**The strain along the line at right angles to a shortest lattice vector under uniaxial stress at which W2Mo2Se3S5 (single layer) attains a prescribed band gap**

The aim is to determine the strain along the line at right angles to a shortest lattice vector under uniaxial stress at which the band gap of W2Mo2Se3S5 (single layer) reaches 1.31 eV to within 0.02 eV. The question is addressed through calculations with optB88-vdW in CP2K 2026.2. Runs were possible at 0, +1.2, +2.4 and +3.6 % only, and the discussion below is confined to these settings.

At 0 %, the initial calculation yields a value of 1.61 eV. With the initial run placed at the end of the range and its result lying above the target, every remaining candidate setting lies on a single side. Of these, +2.4 % is taken next, and it gives 1.41 eV. From the last two runs, a linear estimate gives about +3.6 %. Of the available settings, +3.6 % lies closest, and it yields 1.31 eV. The target is reached at +3.6 %, with a value of 1.31 eV, after three runs.